The aim is to find, among 13 crystals that contain iron, a crystal whose mean nearest-neighbour distance is 2.423 Å within 0.020 Å. Each candidate is calculated in turn with PET-OMat-S in UPET. Already available for each candidate is its mean atomic mass, as follows.

<table>
<tr><th>candidate</th><th>structure</th><th>mean atomic mass (u)</th></tr>
<tr><td>Fe3NiPt2</td><td>C2/m</td><td>102.73</td></tr>
<tr><td>AlFe2W</td><td>Heusler</td><td>80.63</td></tr>
<tr><td>FeCo2Ni4</td><td>R-3m</td><td>58.35</td></tr>
<tr><td>Fe4B3</td><td>C2/c</td><td>36.54</td></tr>
<tr><td>Mg2FeH6</td><td>Fm-3m</td><td>12.28</td></tr>
<tr><td>La2AlFeO6</td><td>R-3</td><td>45.66</td></tr>
<tr><td>Fe2CoPd</td><td>P3m1</td><td>69.26</td></tr>
<tr><td>Fe3Ni5</td><td>P2/m</td><td>57.62</td></tr>
<tr><td>FeCo6</td><td>R-3m</td><td>58.49</td></tr>
<tr><td>TmFe2SiGe</td><td>I4mm</td><td>76.27</td></tr>
<tr><td>Fe7Co4Pd3</td><td>P4/mmm</td><td>67.56</td></tr>
<tr><td>FeCo2Ni</td><td>P2/m</td><td>58.10</td></tr>
<tr><td>FeMoAs2</td><td>Pmn2_1</td><td>75.41</td></tr>
</table>

Earlier results for crystals that contain iron link mean atomic mass and mean nearest-neighbour distance: where the mean atomic mass is higher, the mean nearest-neighbour distance is mostly larger. This rule guides the search. FeCo2Ni4 comes first. Its mean nearest-neighbour distance is 2.476 Å. That is too high, so a crystal with a lower mean atomic mass comes next: Fe3Ni5, with 57.62 u. It gives 2.441 Å. This crystal meets the target within the tolerance, which ends the search.